### Pressure needed to reach a target change in volume per atom in Ba2ZrTiO6 (P4/mmm)

Using PW91 in VASP, we determine at which pressure the change in volume per atom of Ba2ZrTiO6 (P4/mmm) comes to -4.514 %, within 0.200 %. Keep in mind that runs exist only for 2, 4, 6 and 8 GPa, so the answer must be one of these settings.

At 2 GPa, the starting point, the result is -1.236 %. The search began at one boundary of the settings, where the value proved too high. Moving to the only side left, it tries 4 GPa and finds -2.401 %.

Drawing a straight line through the last two points gives about 7.6 GPa for the target. The nearest setting we can use is 8 GPa. It gives -4.525 %. That result is close enough to the target of -4.514 %, and no further runs are needed.